The strain along [1-100] under uniaxial stress at which the mean nearest-neighbour distance of Si3Sn (P3m1) reaches 2.4216 Å, within 0.0004 Å, is sought here by calculations with r2SCAN in VASP. The settings considered here are restricted to 0, +1.2, +2.4 and +3.6 %.

A first calculation at +3.6 % gives 2.4296 Å. It is known that stretching a crystal usually moves its atoms apart. With the current value too high, the calculation was therefore repeated at +1.2 %, which yielded 2.4242 Å. A straight line through the last two runs reaches the target at about 0.0 %. The nearest available setting, 0 %, gives 2.4215 Å. The result is therefore sufficiently close to the target of 2.4216 Å, and no further runs were needed.